This report covers a search for the biaxial strain in the (010) plane that gives Ca3SbP (Pmm2) a mean nearest-neighbour distance of 2.914 Å within 0.001 Å, based on PBE calculations in GPAW 26.7.0. The available settings are limited to -2.25, -1.5, -0.75 and 0 %, and no runs are possible in between.

At 0 %, the first calculation yields 2.939 Å.

The result so far is too high, and stretching a crystal usually moves its atoms apart. On that basis the search continues with -1.5 %, which returns 2.923 Å.

A straight line through the last two runs reaches the target at about -2.34 %. The nearest available setting, -2.25 %, gives 2.914 Å.

That meets the target of 2.914 Å within the set tolerance, so no further runs are needed.